Using MACE-MPA-0 in MACE 0.3.16, we calculate the longitudinal speed of sound of 9 crystals with the wurtzite structure one by one until one reaches 7.0 km/s within 0.1 km/s.

The mean nearest-neighbour distance of each candidate is known from earlier calculations:

```json
[
  {"candidate": "GaP", "mean nearest-neighbour distance (Å)": 2.39},
  {"candidate": "HgO", "mean nearest-neighbour distance (Å)": 2.29},
  {"candidate": "SnC", "mean nearest-neighbour distance (Å)": 2.19},
  {"candidate": "GaN", "mean nearest-neighbour distance (Å)": 1.96},
  {"candidate": "SiGe", "mean nearest-neighbour distance (Å)": 2.42},
  {"candidate": "CdSe", "mean nearest-neighbour distance (Å)": 2.70},
  {"candidate": "GaSb", "mean nearest-neighbour distance (Å)": 2.68},
  {"candidate": "MgO", "mean nearest-neighbour distance (Å)": 1.99},
  {"candidate": "ZnS", "mean nearest-neighbour distance (Å)": 2.36}
]
```

In earlier results for crystals with the wurtzite structure, the longitudinal speed of sound is mostly lower where the mean nearest-neighbour distance is larger. This is used to pick candidates.

Starting with SiGe, we obtain a longitudinal speed of sound of 6.0 km/s. This is too low, so next is a crystal with a smaller mean nearest-neighbour distance: HgO, with 2.29 Å. It gives 3.1 km/s. HgO breaks the rule of thumb, moving the result away from the target. So mean nearest-neighbour distance is not all that counts, and the search goes on. Since the value is too low, we pick GaN, whose mean nearest-neighbour distance is smaller at 1.96 Å. The result is 7.0 km/s. The target of 7.0 km/s is met, and the search ends with this crystal.